For H4C8N (P-1), we seek the pressure that yields a lattice parameter c of 8.9035 Å to within 0.0100 Å, by means of rVV10 calculations in the unnamed code. The settings considered here are limited to 0, 0.5, 1, 1.5 and 2 GPa.

Starting at 2 GPa, we obtain 8.8186 Å. The result to date is too low. It is established that pressure usually shortens the lattice parameters, so the search continues with 1.5 GPa, for which a value of 8.8609 Å is obtained. A straight line through the last two runs reaches the target at approximately 1.00 GPa. The nearest available setting, 1 GPa, gives 8.9051 Å. This value meets the target within the tolerance, and no further calculations are required.